Screening of antimony-doped crystals by substitution energy

Among 9 antimony-doped crystals, the one with a substitution energy of 4.0 eV, within 0.2 eV, was sought. The substitution energy was calculated for one candidate at a time with PET-OMat-S+D3(BJ) in UPET 0.3.1.

Values of the change in volume per atom, obtained in earlier calculations, are available for all candidates and are listed below.

| candidate | crystal structure | defect | change in volume (%) |
|---|---|---|---|
| KLaTi2O6 | P4/mmm | Sb-doped, cell of 40 atoms | 1.276 |
| PtSnS4 | P-3m1 | Sb-doped, cell of 24 atoms | 0.202 |
| ZrHfS4 | P-3m1 | Sb-doped, cell of 24 atoms | 1.080 |
| Zr2SeS3 | P3m1 | Sb-doped, cell of 24 atoms | 0.875 |
| WMoTe2S2 | Cm | Sb-doped, cell of 36 atoms | 2.381 |
| ZrHf2SeS5 | P3m1 | Sb-doped, cell of 36 atoms | 0.019 |
| Ga4TeSeS2 | P3m1 | Sb-doped, cell of 32 atoms | -0.627 |
| Mo2Se3S | P3m1 | Sb-doped, cell of 24 atoms | 1.088 |
| Si2N2O | Cmc2_1 | Sb-doped, cell of 30 atoms | 3.473 |

For antimony-doped crystals, earlier results indicate that the substitution energy is mostly higher where the change in volume per atom is larger. This was taken into account when the candidates were chosen.

A value of 6.1 eV was obtained for the first candidate, Sb-doped Si2N2O. This result is too high, so a candidate with a smaller change in volume per atom was taken next: Sb-doped WMoTe2S2, with a change in volume per atom of 2.381 %. It gave 3.9 eV. With this, the sought crystal was found after two runs in total.